Target density of SnSb (P6/mmm): search over pressure

Which pressure gives SnSb (P6/mmm) a density of 7.5 g/cm³, within 0.1 g/cm³? This is determined with r2SCAN in GPAW. Runs are possible only at the following settings: 0, 1.5, 3 and 6 GPa.

Starting at 0 GPa gives 7.1 g/cm³.

The current value is too low. It is known that pressure raises the density. The next setting is therefore 1.5 GPa, giving 7.3 g/cm³.

The last two runs, joined by a straight line, put the target at about 3.0 GPa. The run at 3 GPa, nearest available, gives 7.5 g/cm³.

That is close enough to the target, so the search stops here.